### Finding the pressure at which ZnTe (zinc blende) reaches a chosen band gap

For ZnTe (zinc blende), the question is what pressure gives a band gap of 1.369 eV, within 0.008 eV. Runs at different settings were calculated in Elk with PBEsol. No settings other than 0, 0.5, 1, 1.5 and 2 GPa can be used in the calculations.

The first run, at 0 GPa, gives 1.240 eV. Since the first result was too low and it came from the setting at the very end of the range, the search had to move in the only direction left. This led to 1 GPa, which gave 1.324 eV. A straight line through the last two runs reaches the target at about 1.54 GPa. The nearest setting available is 1.5 GPa, which gives 1.365 eV. This is within the tolerance of the target, so the search ends here.